# Tuning the mean nearest-neighbour distance of Ta3CN2 (Amm2) by biaxial strain in the (001) plane

At which biaxial strain in the (001) plane does the mean nearest-neighbour distance of Ta3CN2 (Amm2) come to 2.0838 Å, within 0.0020 Å? We answer this with calculations using PET-OMat-S in UPET 0.3.1. Only the settings -3.6, -2.4, -1.2 and 0 % were available for the calculations.

We start at -1.2 %, which gives 2.0968 Å. The value so far is too high. Since stretching a crystal usually moves its atoms apart, the next setting should lie on the side that corrects this, so we try -3.6 %, which gives 2.0790 Å.

A straight line through the last two runs reaches the target at about -3.0 %. The nearest available setting is -2.4 %, which gives 2.0878 Å. Neither -3.6 % nor -2.4 % brings the result within the tolerance, although the target of 2.0838 Å lies between the two, and no setting sits between them. The best we can do is -2.4 %, which gives 2.0878 Å. Drawing a straight line between the two results, the target would be reached at about -2.9 %.